Finding the biaxial strain in the (001) plane at which Rb2KInF6 (Fm-3m) attains a chosen volume per atom

Using PBEsol in GPAW 26.7.0, I searched for the biaxial strain in the (001) plane at which the calculated volume per atom of Rb2KInF6 (Fm-3m) equals 20.07 Å³ to within 0.06 Å³. Calculations can be carried out only at the following settings: 0, +1.2, +2.4 and +3.6 %.

The initial calculation at 0 % resulted in 18.90 Å³. Given that stretching a crystal usually gives it more volume, and that the value so far was too low, the appropriate next setting was +2.4 %. At this setting I found 19.67 Å³.

A linear estimate from the last two runs places the target near +3.6 %. I therefore ran at +3.6 %, the closest setting available, and obtained 20.07 Å³. With this value inside the tolerance, I stopped the search after three runs in total.